# Debye temperature across crystals of space group P-6m2: a screening study

One candidate at a time, the Debye temperature of 12 crystals of space group P-6m2 is calculated with EAM in LAMMPS until one lies within 4.00 K of 346.91 K.

Each candidate's mean atomic mass, known beforehand, appears in the table below.

| candidate | mean atomic mass (u) |
|---|---|
| CoAg3 | 95.64 |
| Ni3Pd | 70.62 |
| Ni2Pd | 74.60 |
| Fe2CoPt | 91.43 |
| Cu7Au | 80.22 |
| TiCo2Ag | 68.40 |
| Cu7Ag | 69.09 |
| Co2NiPd | 70.74 |
| Fe3Pd | 68.49 |
| Co2AgPd | 83.04 |
| NiCu6Pt | 79.38 |
| CoCu7 | 62.97 |

Among crystals of space group P-6m2, a higher mean atomic mass has mostly gone with a lower Debye temperature in earlier results. The choice of candidates follows this trend.

For Cu7Ag, the first candidate, the Debye temperature comes out as 303.77 K. The value lies below the target, so the search turns to a lower mean atomic mass and takes CoCu7, at 62.97 u. This gives 345.32 K. This crystal is the one the search was looking for, found after two runs.